Search among crystals of space group P-62m for a target longitudinal speed of sound

Among 14 crystals of space group P-62m, one with a longitudinal speed of sound of 3.59 km/s ± 0.10 km/s is to be found. PET-OMat-S calculations in UPET 0.3.1 are made for one candidate at a time. The mean atomic mass is already known for each candidate and is listed below.

```json
[
  {"candidate": "ZrHfAl2Pd2", "mean atomic mass (u)": 89.42},
  {"candidate": "Ta2NbC3", "mean atomic mass (u)": 81.81},
  {"candidate": "MnFeSb", "mean atomic mass (u)": 77.51},
  {"candidate": "Ti3Co3SiGe2", "mean atomic mass (u)": 54.86},
  {"candidate": "Zr3Co3SiGe2", "mean atomic mass (u)": 69.31},
  {"candidate": "LiRuP", "mean atomic mass (u)": 46.33},
  {"candidate": "Hf6Ga2W", "mean atomic mass (u)": 154.91},
  {"candidate": "VPtSi", "mean atomic mass (u)": 91.37},
  {"candidate": "NbCoSi", "mean atomic mass (u)": 59.97},
  {"candidate": "HfIrSi", "mean atomic mass (u)": 132.93},
  {"candidate": "Hf3Co3SiGe2", "mean atomic mass (u)": 98.40},
  {"candidate": "Sc3Al3Ga2Pt", "mean atomic mass (u)": 61.15},
  {"candidate": "TiWGe", "mean atomic mass (u)": 101.45},
  {"candidate": "NiRu2", "mean atomic mass (u)": 86.94}
]
```

Among crystals of space group P-62m, a higher mean atomic mass has mostly been found together with a lower longitudinal speed of sound in earlier results. The choice of the next candidate was guided by this.

1. A first calculation for NbCoSi yields 6.61 km/s.
2. The result is above the target. Hf6Ga2W, whose mean atomic mass is higher (154.91 u), is calculated next, and 3.61 km/s is obtained.

Since the result lies within the tolerance of the target, the search among the crystals is ended here, after two runs.